Matching a set lattice parameter c for TiMo4 (R-3m) by varying the pressure

Runs with PBEsol in VASP are used to determine the pressure at which TiMo4 (R-3m) has a lattice parameter c of 30.7037 Å, within 0.0100 Å. Results can only be obtained for 0, 2, 4 and 6 GPa.

Starting at 0 GPa, the result is 30.9063 Å. At this stage the result is too high. It is known that pressure usually shortens the lattice parameters, so the search moved to 4 GPa, which gave 30.7644 Å.

The last two runs, joined by a straight line, reach the target at approximately 5.7 GPa. The next run is therefore at 6 GPa, which gives 30.6976 Å. The result is within the tolerance, and no further runs are needed.